Which of 14 crystals of space group R3 has a maximum zone-centre phonon frequency without LO shift of 404 cm⁻¹, within 20 cm⁻¹, is determined by calculating the maximum zone-centre phonon frequency without LO shift for one candidate at a time with MACE-MPA-0 in MACE 0.3.16.

Listed below is the mean nearest-neighbour distance of every candidate, as known from earlier calculations.

| candidate | mean nearest-neighbour distance (Å) |
|---|---|
| Sc2AlInO6 | 1.998 |
| VAl3O6 | 1.890 |
| ZrAg2WS6 | 2.423 |
| LiHgAs3O6 | 1.845 |
| NaTa2AgO6 | 2.078 |
| TiNi4Si3 | 2.369 |
| Co4Si3Ge | 2.329 |
| MgCdGe2O6 | 1.951 |
| Ni3PtGe4 | 2.490 |
| InFeBi2O6 | 2.126 |
| YScGa2O6 | 2.033 |
| Al2SiSnO6 | 1.894 |
| BaCo2SbAsO8 | 1.942 |
| Pt3PO4F3 | 1.823 |

A trend is known from earlier results for crystals of space group R3: a larger mean nearest-neighbour distance mostly goes with a lower maximum zone-centre phonon frequency without LO shift. It is applied here to guide the choice.

The first candidate is LiHgAs3O6, with a calculated maximum zone-centre phonon frequency without LO shift of 780 cm⁻¹. A larger mean nearest-neighbour distance is sought because the last value is too high. The candidate Co4Si3Ge (2.329 Å) is taken and gives 404 cm⁻¹. The crystal sought is thereby found, and no further candidates are examined.